Question: which of 12 crystals that contain tantalum has a formation energy of -1.2578 eV/atom, within 0.0400 eV/atom? The formation energy is calculated with TM in VASP 6.6.1, one candidate at a time.

Below is the mean nearest-neighbour distance for each candidate, taken from earlier calculations.

| candidate | mean nearest-neighbour distance (Å) |
|---|---|
| TiTa3C4 (Pm-3m) | 2.21 |
| TaNbN2 (Pmm2) | 2.22 |
| Ta2WMoC4 (Pmm2) | 2.22 |
| Ta3MoC4 (Pm-3m) | 2.21 |
| Ta2VN3 (R32) | 2.17 |
| TiTaSi4 (Amm2) | 2.50 |
| TaInO4 (P2/c) | 1.97 |
| TaSiGe (F222) | 2.58 |
| TaNbCo4 (F-43m) | 2.49 |
| Ta4Al3 (P6/mmm) | 2.63 |
| TaRu3 (Cu3Au type) | 2.74 |
| TaPt3 (Cu3Au type) | 2.80 |

For crystals that contain tantalum, a larger mean nearest-neighbour distance mostly goes with a higher formation energy. We use this to pick the next candidate.

The first candidate is TiTa3C4. Its formation energy comes out at -0.8147 eV/atom.

The result is above the target. So the next pick is TaInO4, with a smaller mean nearest-neighbour distance of 1.97 Å. It gives -2.4540 eV/atom.

The last two results define a straight line. It meets the target near a mean nearest-neighbour distance of 2.15 Å. Closest left: Ta2VN3, at 2.17 Å, giving -1.2530 eV/atom.

The tolerance is met, so this is the crystal we wanted.